This section concerns the strain along [0001] under uniaxial stress needed for the density of Zn2SeS (R3m) to reach 4.648 g/cm³, within a tolerance of 0.004 g/cm³. I ran PW91 calculations in GPAW at successive settings. Calculations can be carried out only at the following settings: -1.2, 0, +1.2 and +2.4 %.

The initial calculation at 0 % resulted in 4.621 g/cm³. The value obtained so far was too low. Since stretching a crystal usually lowers its density, I chose -1.2 % as the next setting, which gave 4.651 g/cm³. This is close enough to 4.648 g/cm³ to fall within the tolerance, so no further runs were needed.